## The biaxial strain in the (11-20) plane required for a chosen minimum direct gap in Si (P6_3/mmc)

We wish to determine the biaxial strain in the (11-20) plane for which Si (P6_3/mmc) has a minimum direct gap of 1.150 eV, allowing a tolerance of 0.010 eV. Each trial is a calculation with PBEsol, carried out in GPAW 26.7.0. The search is restricted to the settings at which runs can be performed, namely 0, +1, +2 and +3 %.

We begin at 0 %, which yields 1.202 eV. The first run was made at the extreme setting, and the value obtained is too high. Only settings on one side remain, so +1 % is taken next. It gives 1.147 eV.

This lies within the tolerance of the target, and the search ends here after two runs. An interpolation between the runs places the exact value 1.150 eV at roughly +0.95 %.